This search looks for an elastic constant C13 of 135.96 GPa, within 4.00 GPa, among 10 crystals of three elements. Each candidate is calculated in turn with PET-OMat-S in UPET.

The table gives the mean nearest-neighbour distance of the candidates, taken from earlier calculations.

```
candidate  structure  mean nearest-neighbour distance (Å)
HfTaC2        P4/mmm                               2.2727
Ga5InAs6        P3m1                               2.5019
Ni4PdPt2         R3m                               2.5523
Mn3Co3Si2      P-4m2                               2.4853
InBO3           R-3c                               1.5499
ZrTiS2          P4mm                               2.5527
LaHfN2        P4/mmm                               2.4539
ZrWB4          P-6m2                               1.9796
SrTi2Si2        P4mm                               2.6146
In7As6P          R3m                               2.6575
```

The choice of candidates follows a trend in earlier results for crystals of three elements. There, a larger mean nearest-neighbour distance mostly comes with a lower elastic constant C13. The search begins with Ni4PdPt2. Its elastic constant C13 is 130.96 GPa. The result is too low. We therefore pick a crystal with a smaller mean nearest-neighbour distance: Mn3Co3Si2, at 2.4853 Å. It gives 78.94 GPa. Mn3Co3Si2 departs from the expected trend. Its result lies further from the target. Other factors besides the mean nearest-neighbour distance must matter. Since the value is below the target, we try ZrWB4, with a smaller mean nearest-neighbour distance of 1.9796 Å. This gives 134.80 GPa. The target, 135.96 GPa, is thus met by this crystal. In total the search took three runs.